**Finding the biaxial strain in the (001) plane that gives Ti3Ta4C7 (Cm) a desired volume per atom**

Calculations with SevenNet-0 in SevenNet are used to determine the biaxial strain in the (001) plane at which Ti3Ta4C7 (Cm) reaches a volume per atom of 10.682 Å³, allowing a deviation of 0.020 Å³. Calculations are available only at -3, -2, -1 and 0 %, so the answer can be given only in terms of these settings.

A first calculation at 0 % gives a value of 10.807 Å³. The present value is too high. Given that stretching a crystal usually gives it more volume, the appropriate step is towards -1 %, and the run at that setting returned 10.695 Å³. Since this agrees with the target of 10.682 Å³ within the tolerance, no further runs are needed.